Runs with PBEsol in Quantum ESPRESSO 7.5 were used to locate the strain along [001] under uniaxial stress at which the transverse speed of sound of ScAl2GaN4 (P4mm) equals 5.912 km/s to within 0.007 km/s. Only -1, 0, +1 and +2 % are available as settings for the runs.

At +1 %, the first calculation gives 5.839 km/s.

Too low, and one result says nothing about the direction. The next run, at 0 %, gives 5.883 km/s.

From the last two runs, a linear estimate lands at about −0.7 %. At −1 %, the closest setting available, the result is 5.915 km/s.

That is within the tolerance, so the search stops here.